The target is a minimum direct gap of 5.152 eV for Mg2SiO4 (spinel), within 0.020 eV. To find the biaxial strain in the (001) plane that gives it, runs with PBEsol in VASP were made. At present, runs can be set up at -3, -2, -1 and 0 % only.

With the first setting, 0 %, the value is 4.934 eV. A value that is too low, from a first run at an extreme setting, leaves settings on one side only. Next in line was −1 %, which gave 5.042 eV.

From a linear estimate through the last two runs, the target lies at about −2.0 %. The closest setting, −2 %, gives 5.143 eV. This lies within the tolerance, and the search ends here.